We screen 9 crystals that contain copper for a mean nearest-neighbour distance of 2.050 Å, within 0.030 Å, calculating one candidate after another with PBE in VASP. Known values of the mean atomic mass for the candidates:

```json
[
  {"candidate": "Al8Cu2PtIr (P422)", "mean atomic mass (u)": 60.9},
  {"candidate": "Al7Cu3Ir2Ru2 (P4mm)", "mean atomic mass (u)": 69.0},
  {"candidate": "Sc2Ga8Cu (P4/mmm)", "mean atomic mass (u)": 64.7},
  {"candidate": "In2Ni3Cu2Ag (Pmm2)", "mean atomic mass (u)": 80.1},
  {"candidate": "CuF (wurtzite)", "mean atomic mass (u)": 41.3},
  {"candidate": "Co2Cu (P-6m2)", "mean atomic mass (u)": 60.5},
  {"candidate": "Ca2Cu3O5 (Immm)", "mean atomic mass (u)": 35.1},
  {"candidate": "CaCuSi (P-62m)", "mean atomic mass (u)": 43.9},
  {"candidate": "Ni3CuAu2Sn6 (P-3m1)", "mean atomic mass (u)": 112.2}
]
```

The choice is guided by earlier results for crystals that contain copper: where the mean atomic mass is higher, the mean nearest-neighbour distance is mostly larger as well. The mean nearest-neighbour distance of Al7Cu3Ir2Ru2, the first candidate, comes out as 2.572 Å. Since the value exceeds the target, Ca2Cu3O5 follows, with a lower mean atomic mass (35.1 u) and a result of 2.054 Å. With the target of 2.050 Å met within tolerance, this crystal ends the search. In total, two runs were made.